Value of biaxial strain in the (001) plane giving a required volume per atom for CaBAs (C2/m)

Which biaxial strain in the (001) plane gives CaBAs (C2/m) a volume per atom of 21.34 Å³, within 0.06 Å³? This is determined with r2SCAN in VASP. Runs are possible only at the following settings: -3.6, -2.4, -1.2 and 0 %.

First run at 0 %: 21.51 Å³. So far the result is too high, and because stretching a crystal usually gives it more volume, the search moves to -2.4 %: 21.19 Å³. Taking the last two runs as a straight line, the target falls at about -1.3 %. The closest setting available, -1.2 %, yields 21.21 Å³. No setting meets the tolerance. The target of 21.34 Å³ lies between the results for the neighbouring settings -1.2 % and 0 %, but neither is close enough. The closer is -1.2 %, with 21.21 Å³. A straight line between the two reaches the target at about -0.7 %.